Which thickness of a film with (110) faces yields an electron affinity of 2.928 eV (within 0.020 eV) for AlN (zinc blende)? We answer with PBE calculations in Quantum ESPRESSO. Runs are possible at 6.2, 9.3, 12.4 and 15.6 Å, and at no other setting.

We start at 6.2 Å and obtain 3.263 eV. The run at the extreme setting returns a value above the target. This leaves settings on one side only, and the next candidate there is 12.4 Å. It yields 2.980 eV.

The direction is right, the step too small. At 15.6 Å, further on, we obtain 2.926 eV. This matches the target 2.928 eV within the tolerance, so no further run is needed. The search uses three runs.